Calculations with PET-OMat-S, performed in UPET, are used to determine the strain along [100] under uniaxial stress at which Ba3Ti3O8 (C2/m) attains a uniaxial stress of -3.7 GPa, to within 0.4 GPa. The set of settings at which calculations were possible is limited to -2, -1, +1 and +2 %.

The first calculation, at -1 %, gives -1.8 GPa. At this stage the result is too high. It is known that more stretching needs more tensile stress, and the search therefore moves to -2 %. This setting gives -3.8 GPa. The target is thus reached within the tolerance, and the search ends here.